Question: which of the 11 films that contain tellurium reaches an electron affinity of 2.495 eV, within 0.060 eV? It is answered by calculating one candidate at a time with RPBE in GPAW. All structures come from an earlier relaxation with PBEsol, a different method.

Known band gaps of the candidates, from earlier calculations, are listed below.

<table>
<tr><th>candidate</th><th>crystal structure</th><th>film</th><th>band gap (eV)</th></tr>
<tr><td>ZnCd2Te3(110)</td><td>Cmc2_1</td><td>13.2 Å</td><td>1.653</td></tr>
<tr><td>Zn3Te2Se(11-20)</td><td>P3m1</td><td>4.2 Å</td><td>2.784</td></tr>
<tr><td>MgTe3(100)</td><td>P-42_1m</td><td>3.9 Å</td><td>1.017</td></tr>
<tr><td>GaInTe5(100)</td><td>I-4</td><td>11.9 Å</td><td>1.030</td></tr>
<tr><td>Zn6TeSe3S2(100)</td><td>C2</td><td>11.9 Å</td><td>1.854</td></tr>
<tr><td>Zn4TeS3(11-20)</td><td>P3m1</td><td>3.9 Å</td><td>3.302</td></tr>
<tr><td>Cd4HgTe5(100)</td><td>I-4</td><td>20.5 Å</td><td>0.729</td></tr>
<tr><td>ZnTe(110)</td><td>zinc blende</td><td>17.2 Å</td><td>1.807</td></tr>
<tr><td>Sn2PbTe2Se(11-20)</td><td>P3m1</td><td>6.6 Å</td><td>0.373</td></tr>
<tr><td>Ga2Te3(11-20)</td><td>R-3m</td><td>4.1 Å</td><td>1.129</td></tr>
<tr><td>ZnCdTe2(11-20)</td><td>R3m</td><td>8.9 Å</td><td>1.800</td></tr>
</table>

To choose the next candidate, use the trend seen earlier for films that contain tellurium: those with a larger band gap mostly have a smaller electron affinity.

Starting with Sn2PbTe2Se(11-20), the result is 3.884 eV. Above the target: a larger band gap is needed, and Zn3Te2Se(11-20), at 2.784 eV, gives 2.543 eV. Since this result meets the target within the tolerance, this crystal is the answer.